Screening crystals that contain zinc for a given formation energy

Here is how I searched 11 crystals that contain zinc for a formation energy of −0.258 eV/atom, to within 0.060 eV/atom. Each candidate was calculated separately with rev-vdW-DF2 in VASP.

The table below gives the mean atomic mass of each candidate, known before the search.

\begin{tabular}{lrr}
\hline
candidate & structure & mean atomic mass (u) \\
\hline
Mg3ZnI8 & P-3m1 & 96.1 \\
MgZn2CdO4 & P4mm & 41.4 \\
ZnSnTe2 & P4mm & 109.8 \\
Mg2ZnCdO4 & P4mm & 36.3 \\
ZnCdPbO3 & P4mm & 72.2 \\
ZnWPb2O5 & P3m1 & 82.6 \\
ZnSn3O4 & R3m & 60.7 \\
TiZnO3 & R3c & 32.2 \\
ZnCd2O3 & P4mm & 56.4 \\
ZnSnSeS & R3m & 73.8 \\
ZnSnPbTe3 & P3m1 & 129.0 \\
\hline
\end{tabular}

From what we already know about crystals that contain zinc, a higher formation energy usually comes with a higher mean atomic mass. That guided the next pick. The first candidate was Mg2ZnCdO4. Its formation energy is −1.703 eV/atom. Too low. Next I took Mg3ZnI8, whose mean atomic mass is higher (96.1 u), and got −1.233 eV/atom. That was too low. I tried ZnSnPbTe3 next, with a mean atomic mass of 129.0 u, which is higher, and found −0.268 eV/atom. That makes this the crystal I was after, matching −0.258 eV/atom closely enough.